The question was which of 12 crystals of space group R-3m had a volume per atom of 12.2 Å³, within 0.9 Å³. I calculated the volume per atom for one candidate at a time with rSCAN in VASP 6.6.1. For every candidate the mean atomic mass was already available, as listed below.

```json
[
  {"candidate": "W3Mo", "mean atomic mass (u)": 162},
  {"candidate": "HgPbS2", "mean atomic mass (u)": 118},
  {"candidate": "HgPbTe2", "mean atomic mass (u)": 166},
  {"candidate": "RbBiS2", "mean atomic mass (u)": 90},
  {"candidate": "ZrTiO4", "mean atomic mass (u)": 34},
  {"candidate": "BaCaS2", "mean atomic mass (u)": 60},
  {"candidate": "Nb5C2N3", "mean atomic mass (u)": 53},
  {"candidate": "NbCrC2", "mean atomic mass (u)": 42},
  {"candidate": "Zr2Hf3N5", "mean atomic mass (u)": 79},
  {"candidate": "Ru2N", "mean atomic mass (u)": 72},
  {"candidate": "NaSbTe2", "mean atomic mass (u)": 100},
  {"candidate": "Hf3Ge3N8", "mean atomic mass (u)": 62}
]
```

I relied on a trend seen in earlier results for crystals of space group R-3m: a higher mean atomic mass mostly came with a larger volume per atom.

The first candidate was RbBiS2, and its volume per atom came out as 28.8 Å³. The result was above the target, so the next candidate needed a lower mean atomic mass. I chose ZrTiO4 (34 u), which gave 10.1 Å³. From a linear estimate based on the last two results, the target corresponded to a mean atomic mass of roughly 40 u. The closest remaining candidate was NbCrC2, at 42 u, which gave 10.2 Å³. The result was below the target, so the next candidate needed a higher mean atomic mass. I chose Nb5C2N3 (53 u), which gave 10.9 Å³. Joining the last two results with a straight line gave about 73 u for the mean atomic mass needed. I picked Ru2N (72 u), the nearest one left, and got 11.0 Å³. That was too low, so I took a crystal with a higher mean atomic mass next: Zr2Hf3N5, with a mean atomic mass of 79 u. It gave 11.7 Å³. With this crystal inside the tolerance, the search was complete after six runs.